## Looking through crystals that contain zinc for a suitable maximum zone-centre phonon frequency without LO shift

The question here is which of 11 crystals that contain zinc has a maximum zone-centre phonon frequency without LO shift of 529.2 cm⁻¹, within 20.0 cm⁻¹. The maximum zone-centre phonon frequency without LO shift is calculated one candidate at a time with SevenNet-0 in SevenNet. The following table shows the bulk modulus of the candidates, which is known from earlier calculations.

| candidate | structure | bulk modulus (GPa) |
|---|---|---|
| Zn4CdO5 | I-4m2 | 122 |
| MgSc4ZnO8 | F-43m | 140 |
| MgZn5Te6 | R3 | 41 |
| ZnCuSi | P-62m | 113 |
| Zn3Se2S | I-4m2 | 62 |
| TaZnO3 | cubic perovskite | 193 |
| ZnSiO3 | Pnma | 225 |
| Zn2SiSnO6 | P2_1/c | 198 |
| ZnAl4CdO8 | Cm | 166 |
| ZnInNiSn | P3m1 | 76 |
| MnZnAl9W | P-6m2 | 94 |

Earlier results for crystals that contain zinc show that those with a higher bulk modulus mostly also have a higher maximum zone-centre phonon frequency without LO shift. This was used to guide the choice of candidates.

The first calculation is for ZnInNiSn and gives 235.7 cm⁻¹. The result lies below the target, so ZnAl4CdO8 is tried next, as its bulk modulus is higher (166 GPa). It gives 728.8 cm⁻¹. The last two results give a straight line. The target lies at a bulk modulus of about 130 GPa. Of the candidates left, Zn4CdO5 is closest (122 GPa). It gives 502.3 cm⁻¹. A linear estimate points to a bulk modulus of about 127 GPa. Among the remaining crystals, MgSc4ZnO8 is closest (140 GPa). For it, 595.6 cm⁻¹ is found. At this point the search has to end. The results so far, read together with the rule we followed, point to a bulk modulus somewhere between 122 GPa and 140 GPa, but there is no candidate left to try in that interval. Of the four runs, the one for Zn4CdO5 came nearest, giving 502.3 cm⁻¹.